Our goal is a bulk modulus of 54.2 GPa, within 5.0 GPa, among 8 crystals with the cubic Laves structure. We compute the bulk modulus of one candidate after another with PBE in SIESTA 5.4.2. From earlier calculations, each candidate has the following mean nearest-neighbour distance:

```
candidate,mean nearest-neighbour distance (Å)
CsP2,3.14
LaPt2,2.94
NbZn2,2.65
NaPt2,2.83
MgPt2,2.81
CsBi2,3.69
LiAg2,2.93
YPt2,2.88
```

Among crystals with the cubic Laves structure, a larger mean nearest-neighbour distance mostly goes with a lower bulk modulus, according to earlier results. This guides our next pick. The first candidate is NbZn2. It gives 157.4 GPa. Since the value lies above the target, we move to a larger mean nearest-neighbour distance and take CsP2, at 3.14 Å. It yields 42.5 GPa. We need a higher value, so we choose LiAg2, with a smaller mean nearest-neighbour distance of 2.93 Å. Its result is 53.7 GPa. The result lies within the tolerance of the target, which makes this the crystal we seek.